Candidates: 9 films with (11-20) faces. Wanted: an ionisation energy of 4.911 eV, allowing 0.040 eV. Each is calculated in turn with PBEsol in SIESTA 5.4.2. All crystal structures had first been relaxed with PBE.

The candidates and their band gaps, known from earlier runs:

```
candidate          crystal structure             film  band gap (eV)
GaAlP2(11-20)                   P3m1            5.8 Å          1.114
MgZnO2(11-20)                   P3m1            6.6 Å          2.179
CdSnS3(11-20)                    R-3            9.9 Å          1.189
GeSn2Te2Se(11-20)               P3m1            6.5 Å          0.606
Al5As4P(11-20)                   R3m            4.0 Å          2.016
MgZrN2(11-20)                   R-3m            8.0 Å          0.732
Al2In3As4P(11-20)                R3m            4.2 Å          1.838
SiSnC2(11-20)                   P3m1            8.4 Å          0.273
Ge2Sn(11-20)                    P3m1  4.3 Å, H-capped          1.615
```

In earlier results for films with (11-20) faces, a higher ionisation energy was mostly found together with a larger band gap. This steers the choice. First candidate: Al5As4P(11-20), ionisation energy 5.620 eV. That is above the target. Moved to a smaller band gap with Ge2Sn(11-20), at 1.615 eV. Result: 4.913 eV. Match found: this is the crystal that was looked for. Search closed.